## The biaxial strain in the (001) plane that gives Mo2Te3Se (Pm) a chosen mean nearest-neighbour distance

At what biaxial strain in the (001) plane does Mo2Te3Se (Pm) have a mean nearest-neighbour distance of 2.6665 Å, within 0.0008 Å? r2SCAN+D3(BJ) runs in VASP are used to find out. The available settings are -1, 0, +1 and +2 %, and nothing in between can be run.

The first run, at 0 %, gives 2.6692 Å. Current value: too high. It is known that stretching a crystal usually moves its atoms apart. Accordingly, -1 % comes next and gives 2.6650 Å. Between -1 % and 0 %, two neighbouring settings, the result passes 2.6665 Å. Neither is close enough. -1 % is nearest, with 2.6650 Å. By a straight line, the target would be reached at about -0.6 %.